I looked for the pressure at which Al2O3 (R-3c) has a minimum direct gap of 6.00 eV, within 0.01 eV. The runs used PBEsol in FLEUR MaX-R8.1. Keep in mind that the settings are limited to 0, 2, 4 and 6 GPa.

First I tried 0 GPa. The result was 5.90 eV. The value from the first run was too low, and that run already used an extreme setting. So the search can only go one way. 2 GPa comes next and gives 6.00 eV. This lies within the tolerance of the target. The search took two runs.